Calculations with SevenNet-l3i5 in SevenNet were used to determine the biaxial strain in the (0001) plane at which ZrNbN2 (P-6m2) attains a density of 7.51 g/cm³, within 0.03 g/cm³. Only the settings -3, -1.5, 0, +1.5 and +3 % are accessible in the present set of runs.

Starting from 0 %, we obtain 7.65 g/cm³. At this stage the result was too high. It is known that stretching a crystal usually lowers its density, so +3 % was chosen next, giving 7.37 g/cm³. A straight line through the last two runs reaches the target at about +1.5 %. The nearest available setting, +1.5 %, gives 7.50 g/cm³. This lies within the tolerance, and the search for 7.51 g/cm³ ended after three runs.